## Search over strain along [0001] under uniaxial stress for a target volume per atom of MgZnO2 (P-6m2)

The aim was to find the strain along [0001] under uniaxial stress at which the volume per atom of MgZnO2 (P-6m2) reached 11.26 Å³, within 0.01 Å³. Each run was a PET-OMAD-S calculation in UPET. No runs were possible at settings other than -0.8, 0, +0.8 and +1.6 %.

The first calculation was done at 0 % and gave 11.19 Å³. The last value was too low. The next setting, +0.8 %, was taken from the side indicated by the fact that stretching a crystal usually gives it more volume, and the run gave 11.22 Å³. A linear estimate from the last two runs put the target at about +1.87 %, so the next run was at +1.6 %, the closest setting available. It gave 11.26 Å³. This met the target within the tolerance. In all, three runs were made.